**Searching crystals of three elements for a chosen minimum direct gap**

Out of 13 crystals of three elements, one with a minimum direct gap of 6.03 eV is sought, within 0.20 eV. Each candidate is calculated in turn with HSE06 in VASP. Relaxation of the structures was done earlier, using PBEsol. The table below gives the mean atomic mass of each candidate, known in advance.

| candidate | structure | mean atomic mass (u) |
|---|---|---|
| ZrPtSn | half-Heusler | 135 |
| Si3GeO8 | R3m | 24 |
| TiCoAs | half-Heusler | 61 |
| TiWO5 | Pm | 45 |
| AlGa3P4 | R3m | 45 |
| HfV2O7 | Pa-3 | 39 |
| Mg3ZnSe4 | P3m1 | 57 |
| Al3In2P5 | R3m | 47 |
| SrSb2O6 | P-31m | 47 |
| SiGeO4 | I-4m2 | 27 |
| TiGeO4 | C2 | 31 |
| GaAgO2 | R-3m | 52 |
| GeSnTe2 | R-3m | 112 |

Among crystals of three elements, a higher mean atomic mass mostly goes with a smaller minimum direct gap, according to earlier results. The search uses this as a guide.

AlGa3P4 is calculated first. The result is 2.70 eV.

The value lies below the target, so the next candidate needs a lower mean atomic mass. Si3GeO8, with 24 u, gives 6.64 eV.

Joining the last two results by a straight line suggests a mean atomic mass of about 27 u. SiGeO4, at 27 u, is the nearest remaining candidate and gives 6.02 eV.

This is the crystal the search was aiming for.